Calculations with LAK in VASP 6.6.1, done one candidate at a time, were used to find which of 13 crystals that contain phosphorus has an effective electron mass of 0.179 mₑ, within 0.010 mₑ. The structures had been relaxed with PBE beforehand. Earlier calculations give the following band gaps for the candidates:

```
candidate        structure  band gap (eV)
In3AsP2              I-4m2          1.036
RbKIn2B2P4H2O18         P1          4.827
AlGaInP3              P3m1          1.843
Ga7As2P5               R3m          1.882
CaIn2AsP            P6_3mc          0.814
CsPH2O4             P2_1/m          5.405
Al3In3SbAs2P3         P31m          1.050
Al5AsP4                R3m          2.034
Al2In2AsP3             R3m          2.086
Ga4In2As3P3           P3m1          0.381
Al2In2Sb2AsP          Pmm2          0.730
Al3Ga2AsP4             R3m          1.867
Al2Ga3P5             I-4m2          2.267
```

Earlier results for crystals that contain phosphorus show that those with a larger band gap mostly have a larger effective electron mass. That guides the choice here.

Starting with Al2In2Sb2AsP, the effective electron mass comes out as 0.107 mₑ. That is below target. Next is AlGaInP3, with a larger band gap of 1.843 eV. Result: 0.177 mₑ. That is close enough to 0.179 mₑ to be within the tolerance, so this crystal is the one sought.